The question addressed here is at which pressure the lattice parameter a of GaP (R-3m) comes to 3.798 Å, allowing a deviation of 0.007 Å. Calculations with LDA, run in VASP, are used to answer it. Runs can be carried out at 0, 4, 8 and 12 GPa and at no other settings.

A first calculation at 8 GPa returns 3.695 Å. The value so far was too low, and since pressure usually shortens the lattice parameters, the search moved to 4 GPa, which gave 3.741 Å.

A linear estimate from the last two runs places the target near -1.0 GPa, so the next run is made at the nearest available setting, 0 GPa. It yields 3.798 Å. The result falls within the tolerance around the target 3.798 Å, which ended the search after three runs.

The following table records each of the runs described above, kept in the order in which they were made.

```
pressure (GPa)  a (Å)
8               3.695
4               3.741
0               3.798
```